This entry determines the strain along [001] under uniaxial stress at which the mean nearest-neighbour distance of LiAl (Fd-3m) reaches 2.761 Å, within 0.001 Å, using PBE calculations in the unnamed code. Runs exist for 0, +1, +2 and +3 % only.

A first calculation at 0 % returns 2.752 Å. Given that stretching a crystal usually moves its atoms apart, and that the present result is too low, the search continues with +2 %. The value there is 2.757 Å.

Drawing a straight line through the two latest results puts the target near +3.6 %. At +3 %, the nearest setting, the result is 2.761 Å. With that, the result lies within the tolerance, and the search stops after three runs.

All runs are collected in the following table, in the order carried out.

| strain (%) | mean nearest-neighbour distance (Å) |
|---|---|
| 0 | 2.752 |
| 2 | 2.757 |
| 3 | 2.761 |